### Search of point defects in crystals that contain gallium for a given substitution energy

PBEsol calculations in the unnamed plane-wave code, one candidate at a time, seek a substitution energy of 1.120 eV (within 0.100 eV) among 10 point defects in crystals that contain gallium.

The change in volume per atom of each candidate is known from earlier calculations:

| candidate | crystal structure | defect | change in volume (%) |
|---|---|---|---|
| GaInP2 | Cm | Se-doped, cell of 36 atoms | 1.15 |
| ZnGa2O4 | spinel | Bi-doped, cell of 28 atoms | 6.69 |
| GaIn | CsCl type | Zn-doped, cell of 32 atoms | −0.44 |
| Zr3Nb2Ga3 | P6_3/mcm | Cd-doped, cell of 32 atoms | 0.80 |
| Ga5As4P | Cm | Hg-doped, cell of 30 atoms | 1.20 |
| GaIn3AsP3 | Cm | Cd-doped, cell of 32 atoms | −0.28 |
| MgScGaSnN4 | Pm | Si-doped, +3.6% biaxial strain in the (100) plane, cell of 32 atoms | 4.36 |
| Y2ScGaN4 | R3m | Sn-doped, cell of 32 atoms | 1.11 |
| ThGaIr | P-62m | Ag-doped, cell of 27 atoms | 1.07 |
| YScGaN3 | P3m1 | Ca-doped, cell of 24 atoms | 2.22 |

For point defects in crystals that contain gallium, earlier results link a larger change in volume per atom mostly to a higher substitution energy. The search uses this to choose candidates.

The first candidate is Ca-doped YScGaN3, with a substitution energy of 3.217 eV. Since the value is too high, the search moves to a smaller change in volume per atom: Zn-doped GaIn (−0.44 %), giving 0.116 eV. By a straight line through the last two results, the target lies at a change in volume per atom of about 0.42 %. Cd-doped Zr3Nb2Ga3 (0.80 %) is nearest and yields 1.878 eV. A straight line through the last two points calls for a change in volume per atom of about 0.27 %. Cd-doped GaIn3AsP3, whose change in volume per atom is −0.28 %, comes nearest and gives 0.836 eV. Search ended without a match after four runs. From the results and the search rule, the wanted crystal should have a change in volume per atom between −0.28 % and 0.80 %, but no untried candidate falls in that range. Closest result: Cd-doped GaIn3AsP3, at 0.836 eV.